The question was which strain along [001] under uniaxial stress brings the density of ScHf3Al12 (P4mm) to 5.465 g/cm³, give or take 0.005 g/cm³. I answered it with PBE runs in the unnamed code. Keep in mind that the settings are limited to -3, -2, -1 and 0 %.

I started at 0 %. That gave 5.433 g/cm³. So far the value is too low. Since stretching a crystal usually lowers its density, the next setting should be −2 %. It gives 5.502 g/cm³. From the last two runs, a linear estimate gives roughly −0.9 %. So I ran −1 %, the nearest setting. That gave 5.468 g/cm³. This lies within the tolerance of the target. The search took three runs.